Among 10 point defects in crystals that contain indium, one is sought whose defect formation energy equals 4.18 eV to within 0.40 eV. Candidates are calculated one by one with r2SCAN in VASP. For each candidate, the outward shift of the neighbours is already available from previous calculations.

| candidate | crystal structure | defect | mean outward shift of neighbours (Å) |
|---|---|---|---|
| Sc3AlIn2N6 | P4mm | Sc vacancy (site 2 of 3), cell of 47 atoms | 0.150 |
| In6As5P | Cm | As vacancy (site 2 of 5), cell of 23 atoms | -0.149 |
| Al5InN6 | Cm | Al vacancy (site 4 of 5), cell of 35 atoms | 0.224 |
| Ga2InAs3 | P3m1 | Ga vacancy (site 1 of 4), cell of 35 atoms | -0.095 |
| Al3In2Sb3As2 | Cm | Al-on-In antisite (next to 1 As and 3 Sb), cell of 30 atoms | -0.131 |
| Li3In | I4/mmm | In vacancy, cell of 31 atoms | 0.028 |
| ScZr2InN4 | R3m | Zr vacancy (site 2 of 2), cell of 31 atoms | 0.116 |
| InAs | wurtzite | As-on-In antisite, cell of 36 atoms | -0.022 |
| Al2GaInSe6 | R3 | Se vacancy (site 1 of 2), cell of 29 atoms | -0.022 |
| Al2InSb3 | Cm | Al-on-In antisite (site 2 of 2), cell of 24 atoms | -0.106 |

Previous results for point defects in crystals that contain indium relate the two properties. Those with a larger outward shift of the neighbours mostly have a higher defect formation energy, and this directs the choice. The Al-on-In antisite in Al2InSb3 is calculated first and gives a defect formation energy of -0.02 eV. The value lies below the target. Next comes the In vacancy in Li3In, which has a larger outward shift of the neighbours, namely 0.028 Å, and gives 0.25 eV. The result falls short of the target. The next candidate should have a larger outward shift of the neighbours, and the Sc vacancy in Sc3AlIn2N6, at 0.150 Å, is chosen. It yields 8.90 eV. Joining the last two results by a straight line gives an outward shift of the neighbours of about 0.083 Å for the target. The Zr vacancy in ScZr2InN4, whose outward shift of the neighbours is 0.116 Å, is the nearest remaining choice and gives 3.18 eV. The search ends without a match. From the results so far and the rule guiding the search, the wanted crystal should have an outward shift of the neighbours between 0.116 Å and 0.150 Å. None of the untried candidates falls in that interval. The closest result was that of the Zr vacancy in ScZr2InN4, at 3.18 eV.